Share of P replaced by Sb required for a given maximum atomic spin moment in MnFeP (P-62m)

The search determines the share of P replaced by Sb at which the maximum atomic spin moment of MnFeP (P-62m) reaches 3.350 μB to within 0.020 μB, using r2SCAN calculations in GPAW. The runs are restricted to 0, 33.3, 66.7 and 100 %.

The first run, at 33.3 %, gives 3.126 μB. The result falls short of the target, and a single run fixes no direction, so a trial at 100 % is made, giving 3.576 μB. A straight line through the last two runs reaches the target at about 67 %, and the nearest available setting, 66.7 %, gives 3.339 μB. This is within the tolerance of the target, and the search ends.